# How to find the share of Hf replaced by Zr that gives Hf6CN5 (C2/m) a wanted transverse speed of sound

At which share of Hf replaced by Zr does the transverse speed of sound of Hf6CN5 (C2/m) reach 3.926 km/s, within 0.060 km/s? We answer this with calculations using PET-MAD-S 1.6 in UPET 0.3.1. Runs are available at 16.7, 66.7, 83.3 and 100 % and at no other settings.

The first run, at 100 %, gives 4.498 km/s.

The value from the first run, made at the end of the range, is too high. The remaining settings all lie on one side, so 66.7 % comes next. It yields 3.939 km/s.

This result is close enough to the target, so the search stops after two runs.